Locating a prescribed minimum direct gap among crystals of space group Cmm2

Of 11 crystals of space group Cmm2, one with a minimum direct gap of 2.07 eV, within 0.08 eV, is sought. Each candidate is calculated in turn with GLLB-SC in GPAW 26.7.0. The crystal structures were relaxed beforehand with r2SCAN.

Known in advance, the mean atomic mass of every candidate:

```
candidate,mean atomic mass (u)
Mg3Zn3Cd2S8,46.9
Zn2CdHgTe2Se2,107.1
NbCu3Se2S2,63.2
Mg3Zn3Cd2Te8,94.7
Zn2BeCdTe2Se2,83.2
MgZn2CdTe2Se2,85.1
Ta2MoO8,53.3
Mg3Zn3Cd2Se8,70.4
VCu3Se2S2,58.0
Nb2MoO8,37.3
Hf2SiGeO8,48.8
```

Trend for crystals of space group Cmm2 from earlier results: higher mean atomic mass, mostly smaller minimum direct gap. The candidates are chosen accordingly. Run 1, Mg3Zn3Cd2Se8: 2.80 eV. Too high. Next candidate, higher in mean atomic mass: Zn2BeCdTe2Se2 (83.2 u), with 2.10 eV. This meets the target of 2.07 eV, so the search ends with this crystal.